## Crystals that contain lead: finding a match for a target maximum zone-centre phonon frequency without LO shift

We're looking among 15 crystals that contain lead for one with a maximum zone-centre phonon frequency without LO shift of 864.59 cm⁻¹, to within 30.00 cm⁻¹. We work through them one by one, using SevenNet-0 in SevenNet.

We already have the mean atomic mass for every candidate, listed below.

| candidate | mean atomic mass (u) |
|---|---|
| Sc4AgPb (P-6m2) | 82 |
| Sc2HfPbO6 (P4/mmm) | 57 |
| TiRuPb2O6 (Fm-3m) | 66 |
| CdPb3S4 (Pmmm) | 108 |
| SnPb6Se7 (R-3) | 137 |
| Pb2As2O7 (Fd-3m) | 61 |
| Si3Ge4Pb (Amm2) | 73 |
| LuPb2AsS6 (P4/mmm) | 86 |
| Sr2HfPbO6 (Amm2) | 66 |
| CaCd2PbO4 (P4/mmm) | 67 |
| Sc2ZrPbO6 (P4/mmm) | 48 |
| HfTiPb2Se6 (Pmm2) | 111 |
| ZnPbSe2 (R-3m) | 108 |
| Ba3Nb2PbO9 (P6_3/mmc) | 63 |
| SrTi2PbO6 (I-42m) | 49 |

Here's a helpful pattern: among crystals that contain lead, the mean atomic mass and the maximum zone-centre phonon frequency without LO shift tend to move in opposite directions. A higher mean atomic mass mostly means a lower maximum zone-centre phonon frequency without LO shift. First up is CaCd2PbO4: 529.73 cm⁻¹. Since the result is below the target, we pick Sc2ZrPbO6 with its lower mean atomic mass of 48 u. That gives 835.58 cm⁻¹. This crystal fits, and the search ends after two runs.